At which pressure does the density of ZrPbN2 (P3m1) reach 7.919 g/cm³, within 0.030 g/cm³? I answer this with PET-OMAD-S+D3(BJ) calculations in UPET 0.3.1. Available settings: 0, 1.5, 3, 4.5 and 6 GPa. Calculations at other settings are not possible.

The first run, at 0 GPa, gives 7.294 g/cm³. So far the result is too low. Because pressure raises the density, the next run used 1.5 GPa. It gives 7.531 g/cm³. A straight line through the last two runs reaches the target at about 4.0 GPa. The nearest available setting is 4.5 GPa, which gives 7.816 g/cm³. Drawing a straight line through the last two results puts the target near 5.6 GPa. At 6 GPa, the nearest setting, I obtain 7.920 g/cm³. This result lies within the tolerance of the target, and I stop after four runs.